## The refractive index as a criterion for choosing among crystals that contain tungsten

Among 11 crystals that contain tungsten, one with a refractive index of 2.35, within 0.03, is wanted. Calculations with r2SCAN in the unnamed code treat one candidate at a time. For each candidate, the band gap is already known from previous calculations. The table below shows these values.

| candidate | structure | band gap (eV) |
|---|---|---|
| WN2 | P-6m2 | 1.2 |
| BaCaW2S8 | I-4 | 1.5 |
| Sr2ZnWO6 | I4/m | 3.4 |
| Sr2MgWO6 | I4/m | 3.5 |
| Ca2ZnWO6 | I4/m | 3.4 |
| BaWO4 | I4_1/a | 5.3 |
| WSnO5 | Pmc2_1 | 1.8 |
| BaWS4 | I4_1/a | 1.8 |
| WTeO6 | R-3 | 2.4 |
| Na4WMoO8 | F-43m | 5.0 |
| Na2WO4 | spinel | 5.7 |

Among crystals that contain tungsten, a larger band gap has in earlier results mostly gone together with a lower refractive index. The search draws on this tendency.

1. We begin with Na4WMoO8, which gives 1.66.
2. The result falls short of the target. We therefore turn to Sr2ZnWO6, whose band gap of 3.4 eV is smaller. Its value is 2.10.
3. The last two results define a straight line. It reaches the target at a band gap of roughly 2.5 eV, so WTeO6, at 2.4 eV, is next. Its value is 2.31.
4. The value lies below the target. A smaller band gap is called for, and BaWS4, at 1.8 eV, gives 2.27.
5. Against the rule of thumb, BaWS4 lies further from the target than before. The band gap is therefore not the only influence. The search goes on. Since the value is too low, the next candidate should have a smaller band gap. For BaCaW2S8 (1.5 eV), the result is 2.37.

With this result the target is met within the tolerance. This crystal is the answer, and the search took five runs.